At which strain along [001] under uniaxial stress does the mean nearest-neighbour distance of Fe2Co2Ni3Pt (P4mm) come to 2.499 Å, within 0.001 Å? The search answers this with EAM calculations in LAMMPS. Calculations are available only at -3, -2, -1 and 0 %.

Run 1 is at 0 % and gives 2.504 Å.

A result that is too high calls for a change of setting. The change is chosen because stretching a crystal usually moves its atoms apart. -1 % is taken next. It yields 2.499 Å. The tolerance is met. The search took two runs in total.